A crystal with a chosen transverse speed of sound among crystals of space group Pmmm

Candidates from a set of 14 crystals of space group Pmmm are calculated one at a time with PET-OMat-S in UPET, until one shows a transverse speed of sound of 2.53 km/s within 0.06 km/s.

For each candidate, the mean nearest-neighbour distance is known from earlier calculations and appears in the table below.

<table>
<tr><th>candidate</th><th>mean nearest-neighbour distance (Å)</th></tr>
<tr><td>Mn2AlAu</td><td>2.67</td></tr>
<tr><td>Hf2TiNbN4</td><td>2.20</td></tr>
<tr><td>HfTaGa4</td><td>2.65</td></tr>
<tr><td>MnNi2Pt</td><td>2.58</td></tr>
<tr><td>TiCoRuMo</td><td>2.64</td></tr>
<tr><td>Zr2MnMoB8</td><td>2.00</td></tr>
<tr><td>CoNiCuPt</td><td>2.59</td></tr>
<tr><td>TiTaPtRu</td><td>2.74</td></tr>
<tr><td>Al4NiPtIrRu</td><td>2.56</td></tr>
<tr><td>Ta3WO8</td><td>2.02</td></tr>
<tr><td>NiIrW2</td><td>2.66</td></tr>
<tr><td>AlIrWMo</td><td>2.65</td></tr>
<tr><td>NbAlCoNi</td><td>2.57</td></tr>
<tr><td>CdSnS2</td><td>2.79</td></tr>
</table>

For crystals of space group Pmmm, earlier results link a larger mean nearest-neighbour distance to a lower transverse speed of sound in most cases, which directs the search. A first calculation for NbAlCoNi gives 2.71 km/s. To bring the value down, we select TiCoRuMo, whose mean nearest-neighbour distance of 2.64 Å is larger, and obtain 2.16 km/s. A linear estimate from the last two points suggests a mean nearest-neighbour distance near 2.59 Å. The closest remaining candidate is CoNiCuPt, at 2.59 Å, giving 2.42 km/s. The value falls short of the target, and we choose MnNi2Pt, whose mean nearest-neighbour distance is smaller at 2.58 Å. It gives 2.51 km/s. This crystal is the one sought, and the search ends.